**Pressure and the volume per atom of InF3 (R-3c)**

This section determines the pressure at which InF3 (R-3c) has a volume per atom of 11.65 Å³, within 0.10 Å³, using r2SCAN in GPAW. Calculations can only be run at 0, 5, 10 and 15 GPa.

The first run, at 0 GPa, gives 14.49 Å³. Because pressure lowers the volume per atom, a value that is too high calls for a move toward 10 GPa. The run there gives 12.19 Å³.

The last step went the right way but not far enough, so the next run is at 15 GPa, further on. It gives 11.68 Å³. With this, the search is complete after three runs.

Below, the runs appear in the sequence in which they were carried out.

| pressure (GPa) | volume per atom (Å³) |
|---|---|
| 0 | 14.49 |
| 10 | 12.19 |
| 15 | 11.68 |